### Strain along [001] under uniaxial stress as a control on the minimum direct gap of LaAlO3 (I4/mcm)

Calculations with PBE in Quantum ESPRESSO 7.5 are used to determine the strain along [001] under uniaxial stress at which LaAlO3 (I4/mcm) has a minimum direct gap of 3.514 eV, to within 0.010 eV. Calculations are available only at the following settings: 0, +1, +2 and +3 %.

Starting at 0 %, the result is 3.700 eV. Starting from an end setting, the search obtained a value above the target, so only settings on the opposite side remain under consideration. Of these, +2 % is taken next and gives 3.510 eV. That result is close enough to the target, so no further runs are needed. In total the search took two runs. Interpolated between the runs, the setting for exactly 3.514 eV is about +1.96 %.